# Selecting from films that contain gallium by ionisation energy

Sought is the one among 13 films that contain gallium whose ionisation energy equals 4.703 eV within 0.100 eV. Each candidate is calculated in turn with PBEsol using VASP 6.6.1. Listed below is the band gap for each candidate, as found in earlier calculations.

```
candidate         crystal structure                    film  band gap (eV)
ScGa2N3(10-10)                    –  8 Å, Sc at the surface            1.5
Ga3Sb2P(100)                   Imm2                   8.3 Å            0.7
Ba9Al2GaN9(0001)                  –  8 Å, Al at the surface            0.6
GaAlAs2(010)                 Pmc2_1                   6.9 Å            1.3
Ga3In2As5(100)                   C2                   9.2 Å            0.7
AlGa3As2P2(010)                  Cm                   7.9 Å            1.0
AlGaB2N4(11-20)                P3m1                   4.3 Å            1.6
ScAl2GaO6(10-10)              P-3m1                  10.9 Å            2.4
AlGaIn2P4(010)                   Cm                   4.0 Å            1.9
Ga2O3(10-11)                   R-3c                   6.2 Å            2.8
Ba3GaN3(0001)                P6_3/m                   8.5 Å            0.6
ScGa2InN4(11-20)               P3m1                   8.4 Å            1.3
Al3Ga2P4N(010)                   Cm                   7.4 Å            1.4
```

In earlier results for films that contain gallium, those with a larger band gap were mostly the ones with a higher ionisation energy. This is used to pick the next candidate.

A first calculation, for Al3Ga2P4N(010), yields an ionisation energy of 5.560 eV. This is too high, so a crystal with a smaller band gap comes next: AlGa3As2P2(010), whose band gap is 1.0 eV. It gives 5.262 eV. Since the result is too high, the next candidate has a smaller band gap. Ga3Sb2P(100), with 0.7 eV, gives 4.788 eV. With this crystal found, the search is complete after three runs.